Which biaxial strain in the (0001) plane gives Ge3I4Br2 (P-3m1) a volume per atom of 35.4 Å³? A deviation of up to 0.1 Å³ is accepted. The volume per atom is calculated with optB88-vdW in CP2K. Runs are possible only at -2, -1, 0, +1 and +2 %.

We start at −1 % and get 34.8 Å³.

The result is too low, and stretching a crystal usually gives it more volume. So +1 % is the next setting. It yields 35.7 Å³.

The linear estimate from the last two runs is about +0.3 %. We take 0 %, the nearest available, and obtain 35.2 Å³.

Between 0 % and +1 % there is no further setting to try. Their results enclose 35.4 Å³ but lie outside the tolerance. 0 % comes closest, with 35.2 Å³. Interpolating gives roughly +0.4 %.